# Which of the crystals of space group R3m has the wanted Young's modulus?

Our aim was to find a candidate among 10 crystals of space group R3m with a Young's modulus within 3.00 GPa of 52.57 GPa. The calculations were done one crystal at a time in MACE 0.3.16 with MACE-MPA-0. We start from the mean nearest-neighbour distances of the candidates, which were calculated before:

| candidate | mean nearest-neighbour distance (Å) |
|---|---|
| Ti3NbCN3 | 2.131 |
| ScInS2 | 2.741 |
| In4CdAs4Te | 2.698 |
| Sn4SeS7 | 2.605 |
| CoNiSi2P2 | 2.320 |
| YSc2Al2As5 | 2.700 |
| LiInTe2 | 2.749 |
| Al2Ga2AsP3 | 2.389 |
| Al6GaAs6P | 2.454 |
| Fe4CoNi3 | 2.527 |

Among crystals of space group R3m, earlier results show that a lower Young's modulus is mostly found where the mean nearest-neighbour distance is larger. This guided our choice.

For YSc2Al2As5, our first candidate, we get a Young's modulus of 95.09 GPa.

This is higher than we want, so we went to LiInTe2, whose mean nearest-neighbour distance of 2.749 Å is larger. We get 25.69 GPa.

Drawing a straight line through the two latest results, we expect the target near a mean nearest-neighbour distance of 2.730 Å. The closest remaining candidate is ScInS2 at 2.741 Å, which gives 54.14 GPa.

This meets the target: ScInS2 gives 54.14 GPa, which is close enough to 52.57 GPa. We needed three runs in total.